## Adjusting biaxial strain in the (111) plane to reach a chosen maximum zone-centre phonon frequency without LO shift in Cu4ICl3 (P-43m)

For Cu4ICl3 (P-43m), I searched for the biaxial strain in the (111) plane that brings the maximum zone-centre phonon frequency without LO shift to 196.4 cm⁻¹ ± 1.0 cm⁻¹. All runs used MACE-MPA-0 in MACE. Calculations can be carried out at -3, -2, -1 and 0 % and at no other setting.

I began with a run at 0 %, which gave 194.1 cm⁻¹. Because the first result was too low at the extreme setting, only one side of the range is left to search. I took -1 % next and obtained 199.5 cm⁻¹. This search stops without a setting that meets the tolerance. The target of 196.4 cm⁻¹ falls between the results of the adjacent settings -1 % and 0 %, and neither is close enough. The best available is 0 %, which gave 194.1 cm⁻¹. A linear estimate between them places the target at about -0.4 %.